Finding the thickness of a film with (110) faces at which AlN (zinc blende) reaches the wanted electron affinity

Using HSE06@PBE in GPAW, I looked for the thickness of a film with (110) faces that brings the electron affinity of AlN (zinc blende) to 2.52 eV, to within 0.02 eV. These values were computed on structures that had already been relaxed with PBEsol. I should say that runs are possible at 4.6, 9.3, 13.9 and 18.6 Å and at nothing in between.

The first run was at 9.3 Å, with a result of 2.71 eV.

That is too high, and from one run alone it isn't clear which way to go, so the second run was at 18.6 Å. It gave 2.53 eV. This result is close enough to 2.52 eV, so no further runs are needed. The search took two runs in total.